### Locating a prescribed density of states near the Fermi level among crystals that contain molybdenum

Task: among 9 crystals that contain molybdenum, find one with a density of states near the Fermi level of 0.30 states/eV per atom (tolerance 0.04 states/eV per atom). Method: r2SCAN+SOC, in the unnamed code, one candidate per run. Earlier calculations give the following values of volume per atom for the candidates.

```
candidate,structure,volume per atom (Å³)
Ti2Mo,I4/mmm,16.44
RuMo,P-3m1,14.70
ZrMo3CN3,P3m1,10.64
TiMoSi4,F222,13.66
NbMo3CN3,P3m1,10.30
Hf2Mo,I4/mmm,19.76
Nb2Mo,I4/mmm,17.12
V2Mo,I4/mmm,13.95
MoSiC2,R3m,11.61
```

Among crystals that contain molybdenum, a larger volume per atom has mostly gone with a higher density of states near the Fermi level in earlier results. The choice of candidate follows this trend.

First candidate: V2Mo, with a density of states near the Fermi level of 1.17 states/eV per atom.

Too high. Next candidate, smaller in volume per atom: ZrMo3CN3 (10.64 Å³), with 0.37 states/eV per atom.

Estimate (straight line, last two results): volume per atom of 10.35 Å³. Remaining candidate closest to it: NbMo3CN3, 10.30 Å³. Result: 0.31 states/eV per atom.

The result matches the target 0.30 states/eV per atom, so this is the crystal looked for. The search stops after three runs.